This search looked among 12 crystals that contain scandium for one with a minimum direct gap of 1.548 eV, within 0.100 eV. Candidates were calculated one after another using PBE in VASP.

Values of the formation energy were available from earlier calculations for all candidates. They are collected in the table below.

| candidate | formation energy (eV/atom) |
|---|---|
| Sc3AlN4 (Pmmm) | −1.65 |
| LaYSc2O6 (P3m1) | −3.39 |
| LuScS3 (R-3c) | −1.72 |
| Sc2GaH9 (P-3m1) | 0.01 |
| ScIn5N6 (Cm) | −0.19 |
| ScAlIn2N4 (I-42m) | −0.66 |
| Sc2ZrPbO6 (R32) | −2.82 |
| Sc3GaN4 (P6_3mc) | −1.37 |
| ScNbPb2O6 (Amm2) | −2.32 |
| Ca2ScTaO6 (Amm2) | −3.08 |
| YScAl2N4 (Cm) | −1.31 |
| YScInN3 (Pmmm) | −1.06 |

For crystals that contain scandium, earlier results indicated that the minimum direct gap is mostly smaller where the formation energy is higher. This was used to pick candidates.

The search began with ScIn5N6, whose minimum direct gap came out as 0.380 eV.

This was too low, so a crystal with a lower formation energy came next: Sc3GaN4, with a formation energy of −1.37 eV/atom. It gave 0.968 eV.

The straight line through the two latest results met the target at a formation energy of about −2.53 eV/atom, and ScNbPb2O6, at −2.32 eV/atom, was the nearest candidate left. It gave 2.863 eV.

A linear estimate from the last two results placed the target near a formation energy of −1.66 eV/atom. The closest remaining candidate was Sc3AlN4, at −1.65 eV/atom, which gave 0.316 eV.

A straight line through the last two results put the target at a formation energy of about −1.97 eV/atom. Of the crystals left, LuScS3 came nearest (−1.72 eV/atom), and it gave 1.633 eV.

This was the crystal that had been looked for, and the search ended after five runs.